# Candidate search by formation energy across crystals with the Heusler structure that contain silicon

This memo reports a search among 8 crystals with the Heusler structure that contain silicon for one with a formation energy of -0.4440 eV/atom, to within 0.0200 eV/atom. Candidates are calculated one after another with MACE-MPA-0 using MACE 0.3.16.

For each candidate, the mean nearest-neighbour distance is already known from earlier calculations:

```
candidate  mean nearest-neighbour distance (Å)
FeNi2Si                                   2.46
Co2RuSi                                   2.49
MnRu2Si                                   2.57
V2MnSi                                    2.50
MnMo2Si                                   2.59
MnW2Si                                    2.61
HfV2Si                                    2.68
VMn2Si                                    2.46
```

Guided by earlier results for crystals with the Heusler structure that contain silicon, where a larger mean nearest-neighbour distance mostly came with a higher formation energy, the search picks candidates accordingly.

First up is MnRu2Si, at -0.4778 eV/atom. Too low. Moving to a larger mean nearest-neighbour distance, the next candidate is MnW2Si (2.61 Å), which gives 0.0915 eV/atom. On a linear estimate, the target corresponds to a mean nearest-neighbour distance of about 2.57 Å. Running MnMo2Si, the closest remaining candidate at 2.59 Å, gives -0.1486 eV/atom. Search status: closed without a match. Based on the results so far and the rule guiding the search, the wanted crystal should have a mean nearest-neighbour distance between 2.57 Å and 2.59 Å. None of the untried candidates falls in that range. The closest result was that of MnRu2Si, at -0.4778 eV/atom.